Using HSE06@PBE in GPAW, we searched for the biaxial strain in the (0001) plane at which the band gap of AlGa2N3 (P3m1) equalled 2.894 eV within 0.040 eV. The structures used here had first been relaxed with a different method, PBEsol. Only 0, +1.5, +3 and +4.5 % were open to calculation, so the answer had to be chosen from among these values.

The search started with a run at +1.5 %, which gave 3.479 eV. Too high, but one run alone did not reveal which way to move. A run at 0 % followed and gave 3.652 eV. The direction had been wrong. A run at +3 %, on the other side, gave 3.169 eV. A straight line through the last two runs reached the target at about +4.7 %. The nearest available setting was +4.5 %, which gave 2.874 eV. The value was within the tolerance of the target, which ended the search.

The following table summarises the runs in the order in which they were done.

| strain (%) | band gap (eV) |
|---|---|
| 1.5 | 3.479 |
| 0 | 3.652 |
| 3 | 3.169 |
| 4.5 | 2.874 |